**Band gap as a selection criterion for crystals of space group Pm-3m that contain bromine**

Which of 10 crystals of space group Pm-3m that contain bromine has a band gap of 4.62 eV, within 0.10 eV? The band gap is calculated for one candidate at a time with HSE06@PBE in GPAW. The calculations start from structures relaxed beforehand with PBEsol. For all candidates the mean atomic mass is available in advance:

```
candidate  mean atomic mass (u)
Li3BrO                    23.34
K4BrF3                    36.66
Na3BrO                    32.97
Na3LiBr4                  49.44
NaLi3Br4                  45.43
Ag4Br3Cl                  88.33
K3BrO                     42.64
RbNa3Br4                  59.26
Na3AgBr4                  62.06
Rb3AgBr4                  85.49
```

Among crystals of space group Pm-3m that contain bromine, a higher mean atomic mass has mostly gone with a smaller band gap in earlier results, and the choice is guided by this. The first calculation, for NaLi3Br4, yields 5.89 eV. With the result above the target, Na3AgBr4 follows, having a mean atomic mass of 62.06 u, which is higher. Its result is 2.61 eV. Drawing a straight line through the two latest results gives a mean atomic mass of roughly 51.87 u. Na3LiBr4, with 49.44 u, is nearest among those remaining and returns 5.44 eV. A straight line through the last two results puts the target at a mean atomic mass of about 53.10 u. Of the candidates left, RbNa3Br4 comes nearest (59.26 u), and it gives 4.87 eV. The search ended without a match. On the results so far and the rule that guided the search, the wanted crystal should have a mean atomic mass between 59.26 u and 62.06 u, but none of the untried candidates falls within that range. The closest result was that of RbNa3Br4, at 4.87 eV.